Choosing the biaxial strain in the (010) plane to tune the strain normal to the plane of Hf2GeSnO8 (Cmmm)

Using UPET and PET-MAD-S 1.6, we sought the biaxial strain in the (010) plane at which the strain normal to the plane of Hf2GeSnO8 (Cmmm) comes to 0.42 %, with a tolerance of 0.04 %. Runs are available only at -1.5, -0.75, +0.75 and +1.5 %.

The first run, at +1.5 %, gives -0.37 %. +0.75 % is run next, because the value is too low and a crystal that is stretched in a plane usually gets thinner across it. It gives -0.18 %. A straight line through the last two runs reaches the target near -1.62 %. The nearest available setting, -1.5 %, gives 0.41 %. This lies close enough to the target of 0.42 %, and the search is complete after three runs.